We want to find the pressure that brings the lattice parameter a of MnFeNi6 (P4/mmm) to 3.51 Å, within 0.01 Å. The lattice parameter a is calculated with MACE-MPA-0, using MACE 0.3.16. Calculations can be run only at the following settings: 0, 2, 4 and 8 GPa.

We start at 2 GPa, which gives 3.55 Å.

The value so far is too high. Since pressure usually shortens the lattice parameters, the next run moves to 8 GPa, which gives 3.52 Å. This is within the tolerance, so the search ends here after two runs.